## Which pressure gives Ru2SiGe (P2_1) the lattice parameter a we want?

Using PBEsol in GPAW, I look for the pressure at which the lattice parameter a of Ru2SiGe (P2_1) equals 4.7465 Å, within 0.0020 Å. You can choose among 0, 1.5, 3 and 4.5 GPa, since these are the settings at which runs can be done.

The first calculation is at 0 GPa. It gives 4.7572 Å. With the value too high, I look at what we know: pressure usually shortens the lattice parameters. This points me to 3 GPa, and that run gives 4.7361 Å. According to a linear estimate from the last two runs, about 1.5 GPa should hit the target. The nearest available choice is 1.5 GPa. It yields 4.7465 Å. Close enough: the search finishes here, after three runs in total.